# Determination of the biaxial strain in its plane that gives Sc2TeSe2 (single layer) the required film height

At which biaxial strain in its plane does Sc2TeSe2 (single layer) attain a film height of 6.327 Å, within a tolerance of 0.010 Å? Calculations with PBE+SOC in the unnamed code are used to answer this. The set of admissible settings is restricted to 0, +1.2, +2.4 and +3.6 %.

The first run, at 0 %, gives 6.495 Å.

At the extreme setting used first, the computed value is too high. The remaining settings lie on a single side, and +1.2 % is taken next. It gives 6.412 Å.

From the last two points, a linear estimate puts the target at roughly +2.4 %. Using +2.4 %, the nearest available setting, the calculation gives 6.330 Å.

The result matches the target within the tolerance, and the workflow stops after three runs.